A mean nearest-neighbour distance of 2.0962 Å, within 0.0200 Å, is the target for a search among 11 crystals that contain titanium. Each candidate is calculated in turn with PBEsol in VASP 6.6.1. For every candidate, the mean atomic mass is available in advance, as listed here.

```
candidate            mean atomic mass (u)
Sr2TiSnO6 (I4/m)                    43.78
Hf4TiN5 (R-3m)                      83.19
Zr3TiNi4Sn4 (P-43m)                 85.93
TiNbC (R3m)                         50.93
Ba2TiVS6 (P-3m1)                    56.58
CaTi2SnO6 (P4/mmm)                  35.05
TiAlPtRu (P4mm)                     92.75
TiBN2Cl (I-4m2)                     24.43
Ti2Ir (I4/mcm)                      95.98
Zr2TiTaSi4 (Pmm2)                   65.45
Ti2Al8NiCu (P4/mmm)                 36.15
```

Earlier results for crystals that contain titanium show that those with a higher mean atomic mass mostly have a larger mean nearest-neighbour distance. For crystals that contain titanium, this is used to guide the choice.

The first candidate is Ba2TiVS6, with a calculated mean nearest-neighbour distance of 2.5593 Å. With the result too high, TiBN2Cl is calculated next, as its mean atomic mass of 24.43 u is lower. The value obtained is 1.7448 Å. A linear estimate from the last two results places the target at a mean atomic mass near 38.30 u. The closest remaining candidate is Ti2Al8NiCu, at 36.15 u, which yields 2.5959 Å. By linear estimate, the target corresponds to a mean atomic mass of about 29.27 u. The next candidate is therefore CaTi2SnO6, whose mean atomic mass is 35.05 u. It gives 2.0867 Å. The target of 2.0962 Å is met, so this is the crystal that was looked for.